This search looks for the share of O replaced by Br that gives SiO2 (C2/c) a maximum gap near the Fermi level of 2.61 eV, within 0.05 eV. All runs use PBEsol in the unnamed plane-wave code. The available settings are 0, 2.78, 4.17 and 8.33 %. No others can be run.

At 4.17 %, the first calculation gives 2.75 eV.

Above target. With one point the trend is unknown, so 8.33 % is tried next. Result: 2.62 eV. The target was 2.61 eV. This result is within the tolerance. No further runs are needed.